For Ge3C (P-4m2), the strain along [100] under uniaxial stress is changed until the transverse strain is −0.53 %, within 0.06 %. All runs are done with PBE in GPAW 26.7.0. Only the values -2, -1, +1 and +2 % can be sampled in the calculations.

We start at −1 %. The result is 0.30 %.

The value is too high at this point. We moved to +2 %, since a crystal that is stretched in one direction usually shrinks across it. The new value is −0.50 %.

At +2 %, the value is −0.50 %. This meets the target of −0.53 %. The search took two runs.